# Searching crystals that contain zinc for a target effective electron mass

Which of 9 crystals that contain zinc has an effective electron mass of 0.350 mₑ, within 0.010 mₑ? To find out, we calculate the effective electron mass with PBEsol in SIESTA for one candidate after another.

For each candidate, the band gap from earlier calculations is as follows.

| candidate | band gap (eV) |
|---|---|
| ZnPbS2 (P-4m2) | 0.7 |
| Mg2Zn3O5 (Imm2) | 1.7 |
| LiZnP (half-Heusler) | 1.2 |
| TiZnCl6 (R-3) | 1.6 |
| KZnSb (P6_3mc) | 0.4 |
| KZnSb (P-6m2) | 0.6 |
| LiZnAgS2 (I-4m2) | 0.5 |
| Li6ZnS4 (P6_3mc) | 2.9 |
| MgSc2ZnAl2O8 (Imm2) | 3.8 |

We rely on a trend seen in earlier results for crystals that contain zinc. Those with a larger band gap mostly have a larger effective electron mass. We start with MgSc2ZnAl2O8. Its effective electron mass is 0.396 mₑ. Since the result exceeds the target, the next choice is Li6ZnS4, whose band gap of 2.9 eV is smaller. It yields 0.348 mₑ. That matches the target of 0.350 mₑ, so this crystal is the one sought.